Pressure as a control on the density of WO3 (ReO3 type)

We ask at which pressure the density of WO3 (ReO3 type) reaches 7.55 g/cm³, within 0.03 g/cm³, and answer with PBEsol calculations in ABINIT 10.8.3. Runs are available at 0, 5, 10 and 20 GPa and at no other setting.

At 0 GPa, the first calculation yields 7.04 g/cm³. It is known that pressure raises the density. As the present result is too low, the search continues with 5 GPa and finds 7.18 g/cm³. The linear estimate from the last two runs points to about 18.2 GPa, so we run at 20 GPa, the closest available setting. It yields 7.55 g/cm³. This is within the tolerance, so the search ends.